Among 13 crystals that contain aluminium, we look for one with a shear modulus of 23 GPa, to within 4 GPa. Candidates are calculated one after another with PBE in VASP 6.6.1. Earlier calculations give the formation energy of each candidate:

```json
[
  {"candidate": "AlInB2N4", "structure": "Pm", "formation energy (eV/atom)": -0.5564},
  {"candidate": "Al3In3Sb2As3P", "structure": "P31m", "formation energy (eV/atom)": -0.2688},
  {"candidate": "AlInAu", "structure": "half-Heusler", "formation energy (eV/atom)": -0.2499},
  {"candidate": "AlBSb2", "structure": "R3m", "formation energy (eV/atom)": 0.3079},
  {"candidate": "NbAlO4", "structure": "Cmmm", "formation energy (eV/atom)": -2.7862},
  {"candidate": "Al2Ga2SiO8", "structure": "C2/m", "formation energy (eV/atom)": -2.4680},
  {"candidate": "Al3Ga3Sb3As2P", "structure": "P31m", "formation energy (eV/atom)": -0.2679},
  {"candidate": "Al2In3Sb3As2", "structure": "Imm2", "formation energy (eV/atom)": -0.1783},
  {"candidate": "Al3SbAsP", "structure": "P3m1", "formation energy (eV/atom)": -0.3661},
  {"candidate": "Al6As3P2N", "structure": "P31m", "formation energy (eV/atom)": -0.5672},
  {"candidate": "Al3In2As3P2", "structure": "R3m", "formation energy (eV/atom)": -0.3849},
  {"candidate": "InAlN2", "structure": "P4/nmm", "formation energy (eV/atom)": -0.2796},
  {"candidate": "Al2InN3", "structure": "Immm", "formation energy (eV/atom)": -0.5399}
]
```

For crystals that contain aluminium, earlier results link formation energy and shear modulus: where the formation energy is higher, the shear modulus is mostly lower. This trend guides the choice.

We start with Al3In2As3P2 and obtain 35 GPa.

This is too high, so the next candidate has a higher formation energy: Al2In3Sb3As2, at -0.1783 eV/atom. It gives 25 GPa.

This crystal is the one sought, and the search ends.